For Mo (bcc), the question is which share of Mo replaced by W gives a transverse speed of sound of 2.965 km/s, to within 0.030 km/s. It is answered with PBEsol calculations in VASP 6.6.1. The available settings are limited to 0, 25, 50, 75 and 100 %.

A first run at 0 % yields 3.476 km/s. The search began at one end of the range, where the value came out too high. Moving to the only side left, 25 % gives 3.260 km/s.

Drawing a straight line through the last two results gives about 59 %, so the next run is at 50 %, the nearest setting. It gives 3.103 km/s. From the last two runs, a linear estimate places the target at roughly 72 %. The run at 75 %, the nearest setting, yields 2.955 km/s. That is close enough to 2.965 km/s, and the search finishes here.

Each run mentioned above appears in the following table, earliest first.

```
share replaced (%)  transverse speed of sound (km/s)
0                                              3.476
25                                             3.260
50                                             3.103
75                                             2.955
```